**Screening crystals that contain zinc by bulk modulus**

Which of 11 crystals that contain zinc has a bulk modulus of 155 GPa, within 4 GPa? The bulk modulus is calculated with MACE-MPA-0 in MACE, one candidate at a time. From earlier calculations, the candidates have the following formation energies:

\begin{tabular}{lrr}
\hline
candidate & structure & formation energy (eV/atom) \\
\hline
ZnTeO4 & Pnma & -1.140 \\
Zn4SiSnO8 & I-4 & -1.842 \\
MgZnS2 & R3m & -1.102 \\
Ba2ZnHgO4 & P4/mmm & -1.868 \\
ZnP2 & Pna2\_1 & -0.264 \\
ZnCd3S4 & P-43m & -0.679 \\
Hf4Zn3SnO12 & Im-3 & -2.726 \\
Zn4AlInO7 & P6\_3/mmc & -1.900 \\
Zn2CrTe3 & Imm2 & -0.271 \\
ZnHg3Se2S2 & Cm & -0.303 \\
Na2ZnSiO4 & C222\_1 & -2.272 \\
\hline
\end{tabular}

The choice of candidate rests on a trend from earlier results for crystals that contain zinc. Those with a higher formation energy mostly show a lower bulk modulus. Starting with MgZnS2, the bulk modulus comes out as 63 GPa. Too low, so we move to a lower formation energy. For Hf4Zn3SnO12, with -2.726 eV/atom, the result is 190 GPa. A straight line through the last two results puts the target at a formation energy of about -2.278 eV/atom. Of the remaining candidates, Na2ZnSiO4 comes nearest, at -2.272 eV/atom, and gives 69 GPa. Outcome of the search: no crystal found. The guiding rule, applied to the data collected, narrows the formation energy of the wanted crystal to the range from -2.726 eV/atom to -2.272 eV/atom. No candidate left untried has a formation energy inside it. Closest so far: Hf4Zn3SnO12, at 190 GPa.